Which of the crystals that contain tantalum has the wanted mean nearest-neighbour distance

Among 10 crystals that contain tantalum, we looked for one with a mean nearest-neighbour distance of 2.029 Å, allowing 0.030 Å, and evaluated the candidates one by one with PBEsol in VASP.

For each candidate the mean atomic mass was known beforehand, as the table shows.

```
candidate	mean atomic mass (u)
TaNb3VN5 (Cm)	58.06
TaNbRh6 (P4/mmm)	111.41
ScTaPb2 (Amm2)	160.08
Ti3TaCN3 (P-6m2)	47.32
TiTaN2O (Fmmm)	54.57
Ti2TaVSe8 (Cmm2)	79.95
TaNbP4 (Cm)	66.29
TaNb2WC2 (P3m1)	95.77
Ta2AgBiO7 (P4/mmm)	71.89
TaAlFe2 (Heusler)	79.91
```

Among crystals that contain tantalum, a higher mean atomic mass has mostly gone with a larger mean nearest-neighbour distance in earlier results, and this guides which candidate to try.

1. We started with TaNbRh6, which gives 2.719 Å.
2. Too high, so a lower mean atomic mass was needed next. Ti3TaCN3, with a mean atomic mass of 47.32 u, yields 2.047 Å.

The target, 2.029 Å, is thus matched within the tolerance, and the search ends with this crystal after two runs.